# Choosing the biaxial strain in the (11-20) plane that gives LaAlO3 (R-3c) a wanted volume per atom

We look for the biaxial strain in the (11-20) plane at which LaAlO3 (R-3c) has a volume per atom of 11.44 Å³. A deviation of up to 0.02 Å³ is accepted. The calculations use PET-OMat-S in UPET. Calculations are available only at 0, +1, +2 and +3 %.

We begin with a run at 0 %. This gives 11.14 Å³.

The last value was too low. It is known that stretching a crystal usually gives it more volume. We therefore try +1 %. With this setting the result is 11.28 Å³.

A linear estimate from the last two runs puts the target near +2.1 %. The closest setting that can be used is +2 %. The run there gives 11.44 Å³.

This is within the tolerance of the target. The search stops here.